**Target maximum zone-centre phonon frequency without LO shift in crystals that contain iodine**

The question is which of 13 crystals that contain iodine has a maximum zone-centre phonon frequency without LO shift of 496.2 cm⁻¹, within 6.0 cm⁻¹. The maximum zone-centre phonon frequency without LO shift is calculated with r2SCAN+D3(BJ) in GPAW 26.7.0, one candidate after the other. The table lists the mean nearest-neighbour distance of each candidate from earlier calculations.

```json
[
  {"candidate": "PbI4 (P-43m)", "mean nearest-neighbour distance (Å)": 2.80},
  {"candidate": "Hg2ICl (I4mm)", "mean nearest-neighbour distance (Å)": 2.58},
  {"candidate": "MgI2 (CdI2 type)", "mean nearest-neighbour distance (Å)": 2.92},
  {"candidate": "SiI3 (C2/m)", "mean nearest-neighbour distance (Å)": 2.42},
  {"candidate": "AsI3 (P6_3)", "mean nearest-neighbour distance (Å)": 2.60},
  {"candidate": "GeI4 (P-43m)", "mean nearest-neighbour distance (Å)": 2.52},
  {"candidate": "PI3 (P6_3)", "mean nearest-neighbour distance (Å)": 2.48},
  {"candidate": "NaI (rock salt)", "mean nearest-neighbour distance (Å)": 3.20},
  {"candidate": "SnI4 (P-43m)", "mean nearest-neighbour distance (Å)": 2.69},
  {"candidate": "SbI3 (P6_3)", "mean nearest-neighbour distance (Å)": 2.80},
  {"candidate": "HgI (I4/mmm)", "mean nearest-neighbour distance (Å)": 2.71},
  {"candidate": "AsI3 (R-3)", "mean nearest-neighbour distance (Å)": 2.69},
  {"candidate": "ZrI4 (P-43m)", "mean nearest-neighbour distance (Å)": 2.69}
]
```

The choice follows a trend seen in earlier results for crystals that contain iodine. When the mean nearest-neighbour distance is larger, the maximum zone-centre phonon frequency without LO shift is mostly lower.

Candidate 1 is SbI3, with a result of 174.9 cm⁻¹. This falls short. The next candidate, SiI3, has a smaller mean nearest-neighbour distance of 2.42 Å. Its result is 500.2 cm⁻¹. Done. SiI3 gives 500.2 cm⁻¹, which meets the target. Total: two runs.